Calculations with Tersoff in LAMMPS are carried out at several settings of biaxial strain in the (001) plane in order to determine where the density of SiGe2 (C2/m) reaches 4.35 g/cm³, within 0.01 g/cm³. Runs can be carried out at -0.5, 0, +0.5 and +1 % only.

A first calculation is carried out at 0 %. It gives 4.42 g/cm³. The present value is too high. As stretching a crystal usually lowers its density, the appropriate next setting is +1 %. The calculation at this setting gives 4.36 g/cm³. This value agrees with the target of 4.35 g/cm³ within the tolerance, so no further run is required.